We search for the biaxial strain in the (001) plane that brings the minimum direct gap of GaAlAs2 (P-4m2) to 1.07 eV ± 0.02 eV. All runs use PBEsol in GPAW. Only the settings -2, -1, 0, +1 and +2 % can be used.

We start at 0 %. The result is 0.99 eV. This is too low. One run does not show which way to go, so a second run is made at −2 %. It gives 1.08 eV. The result meets the target of 1.07 eV within the tolerance. The search ends after two runs.